A target shear modulus among crystals of space group P-6m2 that contain selenium

This entry looks for a shear modulus of 17.80 GPa, to within 0.30 GPa, among 11 crystals of space group P-6m2 that contain selenium, calculating one candidate at a time with MACE-MPA-0+D3(BJ) in MACE 0.3.16. Previous calculations give these mean nearest-neighbour distances for the candidates.

```
candidate,mean nearest-neighbour distance (Å)
Al2TeSe,2.532
Y2GaInSe6,2.651
InSe,2.660
GaInSeS,2.512
Ga2TeSe,2.500
Ga2SeS,2.404
Y4As2Se3,2.816
AlGaIn2Se6,2.564
In2SeS,2.597
GaInSe2,2.555
WMoSe4,2.537
```

Earlier results for crystals of space group P-6m2 that contain selenium show that those with a larger mean nearest-neighbour distance mostly have a lower shear modulus. This guides the choice among the candidates.

1. For Y2GaInSe6, the first candidate, the calculated shear modulus is 11.75 GPa.
2. Since this falls short, a candidate with a smaller mean nearest-neighbour distance is chosen: GaInSe2 (2.555 Å), which returns 17.75 GPa.

Close enough to 17.80 GPa. This crystal is the one, found after two runs.